# The elastic constant C44 as a search criterion across crystals of space group P-4m2 that contain sulfur

We search 8 crystals of space group P-4m2 that contain sulfur for an elastic constant C44 of 22.02 GPa. The tolerance is 0.50 GPa. Candidates are calculated one after the other with PBEsol in VASP. The table lists the volume per atom of each candidate, taken from earlier calculations.

```
candidate  volume per atom (Å³)
Cd4TeSeS2                 27.83
MgCd3S4                   24.21
CuInS2                    20.79
Cd2SeS                    26.47
Hg4Se3S                   28.12
Zn2SeS                    20.78
Mg3HgS4                   23.22
TlCuS2                    21.81
```

The choice follows a trend from earlier results for crystals of space group P-4m2 that contain sulfur: where the volume per atom is larger, the elastic constant C44 is mostly lower.

We start with Zn2SeS. It gives 42.76 GPa.

Too high, so a crystal with a larger volume per atom is tried: Hg4Se3S, at 28.12 Å³, which gives 21.89 GPa.

This crystal matches the target of 22.02 GPa. No further candidates are needed.